Finding the right biaxial strain in the (001) plane for a chosen density in MgZnO2 (P4/mmm)

At which biaxial strain in the (001) plane does the density of MgZnO2 (P4/mmm) reach 5.13 g/cm³, within 0.01 g/cm³? Calculations with r2SCAN in GPAW 26.7.0 can answer this. Runs were possible at a fixed set of settings only. These were 0, +1, +2 and +3 %.

The search begins at 0 %, with a result of 5.29 g/cm³. It is known that stretching a crystal usually lowers its density. With the value too high, the search turns to +1 %. The result there is 5.23 g/cm³. A straight line through the last two runs hits the target at about +2.7 %. The nearest available setting is +3 %. It gives 5.11 g/cm³. Since +1 % and +3 % fall on either side of the target, +2 % comes next. It yields 5.17 g/cm³. The search ends without a match. The target of 5.13 g/cm³ lies between the results for +2 % and +3 %, two neighbouring settings. Neither result is within the tolerance. The closest is +3 %, with 5.11 g/cm³. A straight line between the two results reaches the target at about +2.7 %.